Goal: one of 11 crystals of space group C2 that contain germanium with a bulk modulus of 169 GPa, within 6 GPa. Candidates are calculated singly with PET-OMat-S in UPET 0.3.1.

From earlier calculations I already have the volume per atom for every candidate:

```json
[
  {"candidate": "ZrTi2NbSi6Ge2", "volume per atom (Å³)": 15.5},
  {"candidate": "Si4Ge6SnPb", "volume per atom (Å³)": 24.9},
  {"candidate": "ZrTi2VSi6Ge2", "volume per atom (Å³)": 14.9},
  {"candidate": "Ta3Si4Ge2", "volume per atom (Å³)": 15.3},
  {"candidate": "V2Mo8Si3Ge3", "volume per atom (Å³)": 14.5},
  {"candidate": "Al3Mo3Si2Ge", "volume per atom (Å³)": 14.7},
  {"candidate": "HfWSi2Ge2", "volume per atom (Å³)": 15.7},
  {"candidate": "Ta3SiGe5", "volume per atom (Å³)": 16.2},
  {"candidate": "MgHg3Ge2Se8", "volume per atom (Å³)": 28.0},
  {"candidate": "Ta2Mo8Si3Ge3", "volume per atom (Å³)": 15.2},
  {"candidate": "ZrTi2TaSi6Ge2", "volume per atom (Å³)": 15.4}
]
```

In earlier results for crystals of space group C2 that contain germanium, the bulk modulus mostly went down when the volume per atom went up. This guides the search. For V2Mo8Si3Ge3, the first candidate, the bulk modulus comes out as 216 GPa. The result is above the target. Next is Ta3SiGe5, with a larger volume per atom of 16.2 Å³, which gives 155 GPa. From the last two results, a linear estimate puts the target at a volume per atom of about 15.8 Å³. Among the remaining crystals, HfWSi2Ge2 is closest with 15.7 Å³. It gives 155 GPa. Too low, so I move to a smaller volume per atom and pick Al3Mo3Si2Ge (14.7 Å³). The result is 166 GPa. The result lies within the tolerance, so this crystal is the one sought.